## Selecting among crystals that contain zirconium by mean nearest-neighbour distance

The task is to find, among 11 crystals that contain zirconium, a crystal whose mean nearest-neighbour distance is 2.262 Å within 0.020 Å. Each candidate is calculated in turn with PET-MAD-S 1.6, using UPET. The following table gives the known mean atomic mass for every candidate.

```
candidate      structure  mean atomic mass (u)
ScZrH4              R-3m                  23.4
ZrSiC2             P-4m2                  35.8
ZrHf2TiO8          P-4m2                  52.0
ZrHfTi2Ir4Si4         Pm                 103.9
Zr2Al3C4        P6_3/mmc                  34.6
ZrTi2WGe4          I-4m2                  82.7
ZrHfN2              C2/m                  74.4
BaSrZrSnO6         F-43m                  53.1
Zr4HfNb2N7          C2/m                  59.1
Zr2CuAuSi4         P-4m2                  69.4
Zr2TiNbN4           Cmmm                  47.4
```

Among crystals that contain zirconium, a higher mean atomic mass mostly goes with a larger mean nearest-neighbour distance, as earlier results show. The search uses this to pick candidates.

The first candidate is ZrTi2WGe4, with a mean nearest-neighbour distance of 2.568 Å. Above the target: the next choice is ZrHf2TiO8, with a lower mean atomic mass of 52.0 u, giving 2.017 Å. From a straight line through the two latest results, the target lies at a mean atomic mass of roughly 65.7 u. We take Zr2CuAuSi4, with 69.4 u, and obtain 2.616 Å. A straight line through the last two points reaches the target at a mean atomic mass near 59.1 u. Closest among the rest is Zr4HfNb2N7, with 59.1 u, giving 2.249 Å. This crystal is the one sought, and the search ends.